Here's the question: at which share of Nb replaced by Ta does the longitudinal speed of sound of Nb6HgSn (Pm-3) reach 3.86 km/s, to within 0.03 km/s? We answer it with SevenNet-l3i5 calculations in SevenNet. Here the choice is fixed in advance: a run is possible at 33.3, 50, 83.3 and 100 % and at no other setting.

The first run, at 50 %, gives 4.26 km/s. Since the value is above the target and one run doesn't show the direction, we add a second run at 100 %, which gives 3.88 km/s. That is within the tolerance, so we stop.